We want to know at which pressure the minimum direct gap of ScGa2InO6 (R3) reaches 3.138 eV, within 0.020 eV. We answer this with PBE calculations in CP2K. The atomic positions and cell shapes had already been relaxed with PBEsol, not with the method used for these calculations. Runs are available at 0, 3, 6 and 12 GPa and at no other settings.

The search opens with a run at 0 GPa, which gives 3.006 eV. With the starting setting at the edge of what is available and its result below the target, the search can only proceed in one direction. It moves to 3 GPa, where the calculation returns 3.130 eV. With this result inside the tolerance, we stop after two runs.